Question: at what biaxial strain in the (001) plane does the band gap of SnSiO4 (Cmmm) reach 1.84 eV, within 0.02 eV? I answered this with LDA calculations in Quantum ESPRESSO. All calculations use structures relaxed previously with PBE. The setting can only take the values -1.5, -0.75, 0, +0.75 and +1.5 %.

The initial calculation at 0 % gives 1.72 eV. Below the target, and one run cannot tell which way to move. At +1.5 %: 1.50 eV. Fitting a line through the last two results puts the target near -0.82 %. I ran the nearest setting, -0.75 %: 1.83 eV. That is within the tolerance of the target, so the search stops here after three runs.